12 crystals of space group Imm2 that contain nitrogen are candidates. Target Young's modulus: 250.1 GPa, within 8.0 GPa. Each is calculated in turn with SevenNet-0 in SevenNet.

Each candidate already has a calculated formation energy, listed below.

| candidate | formation energy (eV/atom) |
|---|---|
| HfTiRuN3 | −1.072 |
| ZrTiNbN3 | −1.476 |
| HfTiCrN3 | −1.320 |
| HfTi2CN2 | −1.540 |
| YSc2In2N5 | −1.027 |
| Ti4WCN4 | −1.300 |
| ZrTiCrN3 | −1.258 |
| AlGa3InN5 | −0.552 |
| TaNb5N6 | −0.997 |
| ZrHf2CN2 | −1.544 |
| AlGa4PN4 | −0.379 |
| Ti4TaCN4 | −1.510 |

For crystals of space group Imm2 that contain nitrogen, earlier results link a higher formation energy mostly to a lower Young's modulus, which guides the next choice. The first candidate, ZrHf2CN2, gives 295.1 GPa. To bring the result down, HfTiCrN3 was tried, having a higher formation energy of −1.320 eV/atom. It gives 228.6 GPa. By a straight line through the last two points, the target lies near −1.392 eV/atom in formation energy. ZrTiNbN3 (−1.476 eV/atom) is nearest and gives 250.2 GPa. This is the crystal sought, found after three runs.